This section searches 11 films that contain tin for a surface energy of 0.398 J/m², with a tolerance of 0.050 J/m². We compute the surface energy of one candidate after another with PET-OMat-S in UPET 0.3.1. The starting point is the mean nearest-neighbour distance of each candidate, which earlier calculations supply as follows.

<table>
<tr><th>candidate</th><th>crystal structure</th><th>film</th><th>mean nearest-neighbour distance (Å)</th></tr>
<tr><td>Cs2SnI4Br2(101)</td><td>I4/mmm</td><td>20.5 Å</td><td>3.036</td></tr>
<tr><td>SiGe3SnPb2C(010)</td><td>Amm2</td><td>12.4 Å</td><td>2.382</td></tr>
<tr><td>MgSnTeC(11-20)</td><td>R3m</td><td>5.8 Å</td><td>2.169</td></tr>
<tr><td>Ca2GeSn(010)</td><td>Amm2</td><td>9.4 Å</td><td>2.908</td></tr>
<tr><td>AuSn(10-10)</td><td>NiAs type</td><td>11.3 Å</td><td>2.813</td></tr>
<tr><td>Si6Ge2SnC3(010)</td><td>Cm</td><td>5.4 Å</td><td>2.006</td></tr>
<tr><td>InSn(010)</td><td>C2/m</td><td>5.7 Å</td><td>2.963</td></tr>
<tr><td>GeSnO4(010)</td><td>Pmn2_1</td><td>9.3 Å</td><td>1.942</td></tr>
<tr><td>BeAg2SnSe4(100)</td><td>I-4</td><td>5.9 Å</td><td>2.387</td></tr>
<tr><td>AuSnBi(11-20)</td><td>P3m1</td><td>10.5 Å</td><td>2.851</td></tr>
<tr><td>Sn3N4(0001)</td><td>P6_3/m</td><td>8.6 Å</td><td>2.030</td></tr>
</table>

The choice of the next candidate follows a trend seen in earlier results for films that contain tin: a larger mean nearest-neighbour distance mostly comes with a lower surface energy. We begin with Sn3N4(0001), which gives 1.524 J/m². Too high a value calls for a larger mean nearest-neighbour distance. With 3.036 Å, Cs2SnI4Br2(101) fits, and its calculation yields 0.024 J/m². From a linear estimate through the last two points, the target requires a mean nearest-neighbour distance near 2.785 Å. The nearest remaining candidate is AuSn(10-10), at 2.813 Å, which gives 0.543 J/m². The last two results, joined by a straight line, point to a mean nearest-neighbour distance of about 2.875 Å. Of the candidates left, AuSnBi(11-20) (2.851 Å) comes closest, and its calculation returns 0.393 J/m². With this crystal the search reaches its goal. It takes four runs in all.